**Strain along [0001] under uniaxial stress at which SiC (R3m) attains the wanted volume per atom**

Sought is the strain along [0001] under uniaxial stress at which SiC (R3m) has a volume per atom of 10.665 Å³, within 0.020 Å³. Calculations with MEAM in LAMMPS 22 Jul 2025 are used. Calculations can be carried out only at 0, +1.5, +3 and +4.5 %.

The calculation at 0 % yields 10.351 Å³. It is known that stretching a crystal usually gives it more volume. With the current value too low, +1.5 % was therefore chosen next, and 10.471 Å³ was obtained. A linear estimate from the last two runs puts the target near +3.9 %. At +4.5 %, the closest setting available, 10.671 Å³ is obtained. This is within the tolerance, and the search ends.